# Which of the crystals that contain phosphorus meets a target band gap

This search looks for a band gap of 1.44 eV, within 0.04 eV, among 10 crystals that contain phosphorus, calculating one candidate at a time with PBEsol+D3 in GPAW. The crystal structures were relaxed beforehand with HSE06. The candidates and their known mean atomic masses:

\begin{tabular}{lrr}
\hline
candidate & structure & mean atomic mass (u) \\
\hline
ZnBeGeSnP4 & Ama2 & 48.70 \\
Al3Ga3Sb2As3P & Cm & 65.78 \\
Al3InP4 & Amm2 & 39.96 \\
Al4InSb4P & I-4 & 74.08 \\
ZnBeGeSnP4 & Aem2 & 48.70 \\
InB4Sb4P & I-4 & 67.61 \\
Al4GaAsP4 & Cm & 37.65 \\
Al3GaP4 & Amm2 & 34.32 \\
ZnBeGeSnP4 & I-4 & 48.70 \\
MgPbP2 & I-42d & 73.36 \\
\hline
\end{tabular}

Among crystals that contain phosphorus, earlier results link a higher mean atomic mass to a smaller band gap in most cases. The search uses this.

1. The first candidate is Al3Ga3Sb2As3P, with a band gap of 0.86 eV.
2. Below the target. Next is ZnBeGeSnP4 (Ama2), whose mean atomic mass is lower at 48.70 u, giving 0.00 eV.
3. Against the rule of thumb, ZnBeGeSnP4 (Ama2) lands further from the target. The mean atomic mass alone does not decide the outcome, and the search continues. Since the result lies below the target, Al4GaAsP4 comes next, with a lower mean atomic mass of 37.65 u. Its value is 1.36 eV.
4. The last two results, joined by a straight line, place the target at a mean atomic mass of about 37.00 u. Al3GaP4, at 34.32 u, is nearest and gives 1.46 eV.

This crystal is the one sought, and the search ends.